# Minimum direct gap of PtS (P4_2/mmc) as a function of biaxial strain in the (001) plane

For PtS (P4_2/mmc), the minimum direct gap depends on biaxial strain in the (001) plane. Which value gives 1.278 eV, within 0.006 eV? G0W0@PBE calculations in ABINIT decide. Structure relaxation was done separately, with r2SCAN. The choice of settings is fixed. Calculations can be done at -1.5, -0.75, 0, +0.75 and +1.5 %, and at no other values.

The first run, at -1.5 %, gives 1.087 eV. At the end of the range, the first run gave a value that is too low. That leaves settings on one side only. Next is -0.75 %, which gives 1.156 eV. Next comes a linear estimate. The last two runs point to about +0.58 %. At +0.75 %, the closest setting, the result is 1.266 eV. That step went the right way, but not far enough. So +1.5 %, further on, comes next. It gives 1.280 eV. The result matches 1.278 eV within the tolerance. We stop here.